Selecting among films that contain platinum by their net spin moment per atom

The question here is which of 9 films that contain platinum has a net spin moment per atom of 1.15 μB to within 0.02 μB. We calculate the net spin moment per atom candidate by candidate with PBE, using Quantum ESPRESSO. The crystal structures had been relaxed with PBEsol before these calculations.

The density of states near the Fermi level of each candidate is known from earlier calculations and is listed below.

| candidate | crystal structure | film | DOS within 0.2 eV of the Fermi level (states/eV per atom) |
|---|---|---|---|
| FePt(110) | P4/mmm | 11.4 Å | 0.80 |
| MnPtSb(110) | half-Heusler | 10.9 Å | 0.37 |
| Co3PdPt2(110) | – | 11 Å, Pd at the surface | 1.28 |
| Co4Pt2Rh3(001) | – | 12 Å, Pt at the surface | 1.39 |
| Fe3Co5Pt2(110) | – | 10 Å, Pt at the surface | 0.88 |
| FeCoPt(100) | Imm2 | 6.6 Å | 1.02 |
| Fe3Ni2Pt3(111) | – | 8 Å, Pt at the surface | 0.80 |
| CoPt(110) | – | 11 Å, Pt at the surface | 1.26 |
| FeNiPt2(110) | Pmmm | 8.6 Å | 1.06 |

Earlier results for films that contain platinum show that those with a higher density of states near the Fermi level mostly have a smaller net spin moment per atom, and we use this to guide the choice among them.

We begin with Fe3Co5Pt2(110), whose net spin moment per atom comes out at 1.76 μB.

This is too high, so we turn to a crystal with a higher density of states near the Fermi level: Co4Pt2Rh3(001), whose density of states near the Fermi level is 1.39 states/eV per atom. It gives 0.98 μB.

Following a straight line through the previous two results, the target lies at a density of states near the Fermi level of about 1.28 states/eV per atom. We therefore take Co3PdPt2(110), whose density of states near the Fermi level of 1.28 states/eV per atom is closest among the rest, and obtain 1.14 μB.

This is close enough to 1.15 μB to satisfy the tolerance, and we take this crystal as the result.